### Tuning the density of SiGe7 (Cmm2) by biaxial strain in the (001) plane

At which biaxial strain in the (001) plane does SiGe7 (Cmm2) have a density of 4.867 g/cm³, within 0.010 g/cm³? To be answered by r2SCAN calculations in GPAW. Runs are available only at -1, 0, +1 and +2 %.

The first calculation, at 0 %, gives 4.949 g/cm³. Because stretching a crystal usually lowers its density, a value that is too high calls for a step toward +1 %. Run at +1 %: 4.870 g/cm³. That meets the tolerance. No further runs needed.